**The mean nearest-neighbour distance of BP (zinc blende) as a function of strain along [110] under uniaxial stress**

Calculations with PET-MAD-S 1.6 in UPET serve to find the strain along [110] under uniaxial stress that brings the mean nearest-neighbour distance of BP (zinc blende) to 1.9545 Å, to within 0.0009 Å. Calculations are available only at -1.5, -1, -0.5 and 0 %, so the answer must be chosen from these settings.

The first run, at 0 %, gives 1.9660 Å. It is known that stretching a crystal usually moves its atoms apart. The present value is too high, so the search moves to -0.5 % and obtains 1.9618 Å. From a linear estimate based on the last two runs, the target should lie near -1.37 %. The run at -1.5 %, the nearest available setting, gives 1.9529 Å. With the target bracketed by the runs at -1.5 % and -0.5 %, the next run at -1 % yields 1.9573 Å. Neither -1.5 % nor -1 % reaches 1.9545 Å within the tolerance, although their results enclose it and the two settings are neighbours. The better of them is -1.5 %, giving 1.9529 Å. A straight line between their results meets the target at about -1.32 %.

The following table summarizes every run in the sequence in which it was carried out.

```json
[
  {"strain (%)": 0, "mean nearest-neighbour distance (Å)": 1.9660},
  {"strain (%)": -0.5, "mean nearest-neighbour distance (Å)": 1.9618},
  {"strain (%)": -1.5, "mean nearest-neighbour distance (Å)": 1.9529},
  {"strain (%)": -1, "mean nearest-neighbour distance (Å)": 1.9573}
]
```